**Tuning the volume per atom of ZrSiS (PbFCl type) through the isotropic strain**

This section searches for the isotropic strain at which ZrSiS (PbFCl type) has a volume per atom of 15.58 Å³, within 0.10 Å³. The runs use PBE+D3(BJ) in the unnamed plane-wave code. The data set covers -4.72, -2.07, -1.13, 0 and +1.45 % and no intermediate settings.

Starting at 0 % gives a value of 16.54 Å³.
So far the result is too high, and a stretched lattice has more volume per atom. This points to -2.07 % as the next setting. It gives 15.54 Å³.
This is within the tolerance, so the search ends here.